The aim is to find the pressure that gives KCdCO3F (P-6m2) a density of 4.00 g/cm³, within 0.01 g/cm³. This is worked out with a series of calculations using PBEsol in VASP. Only 0, 1.5, 3 and 6 GPa are available as settings for the runs.

The first run, at 0 GPa, gives 3.92 g/cm³. With the current value too low, we can use a simple physical fact. Pressure raises the density. Following this, the search moves to 1.5 GPa and obtains 4.00 g/cm³. That is close enough, and the search ends.